## Tuning the change in volume per atom of NaLiNb2O6 (R3) by pressure

We search for the pressure that brings the change in volume per atom of NaLiNb2O6 (R3) to -4.376 % ± 0.200 %, using MACE-MPA-0 in MACE. No settings other than 1.5, 3, 4.5 and 6 GPa can be run.

We start at 3 GPa and obtain -3.048 %.

The value is above the target. To see the direction of change, the next run is at 6 GPa, which gives -5.526 %.

The last two runs, joined by a straight line, point to about 4.6 GPa. At 4.5 GPa, the nearest setting available, the result is -4.344 %.

This meets the target within the tolerance, which ends the search.